The question was which of 10 crystals that contain indium had a Drude plasma energy of 6.55 eV, within 0.10 eV. I calculated the Drude plasma energy for one candidate at a time with PBEsol in the unnamed code.

I started from the Fermi velocity values that earlier calculations had produced for the candidates:

| candidate | structure | mean Fermi velocity (×10⁵ m/s) |
|---|---|---|
| InAu2Sb | P-6m2 | 9.601 |
| InCuAuPd | P3m1 | 8.144 |
| ZnIn2 | fluorite | 13.390 |
| In2Pt | antifluorite | 11.423 |
| Ti2InCu | I4/mmm | 3.401 |
| In2SbP | R-3m | 8.102 |
| InCu2N | R-3m | 5.657 |
| Zr3In | I4/mmm | 3.124 |
| InNi3 | I4/mmm | 1.866 |
| InNiCu | I4mm | 6.913 |

I relied on a trend seen in earlier results for crystals that contain indium: a higher Fermi velocity mostly came with a higher Drude plasma energy. The first candidate was InNiCu, and its Drude plasma energy came out as 6.87 eV. That was too high, so I took a crystal with a lower Fermi velocity next: InCu2N, with a Fermi velocity of 5.657 ×10⁵ m/s. It gave 6.57 eV. Since that was close enough to 6.55 eV, this crystal was the one sought.